Calculations (PBE+D3(BJ), GPAW 26.7.0) are used to find at which biaxial strain in the (0001) plane the mean nearest-neighbour distance of BiSe (P-3m1) equals 2.9262 Å, to within 0.0008 Å. The available settings are limited to -2.4, -1.6, -0.8 and 0 %.

A first run at −2.4 % gives 2.9159 Å. The value so far is too low. Since stretching a crystal usually moves its atoms apart, the next setting was taken on the side this indicates: −1.6 %, which gave 2.9202 Å. The last two runs, joined by a straight line, put the target near −0.48 %. At −0.8 %, the nearest available setting, 2.9265 Å is obtained. The result lies within the tolerance of the target, so the search was ended after three runs.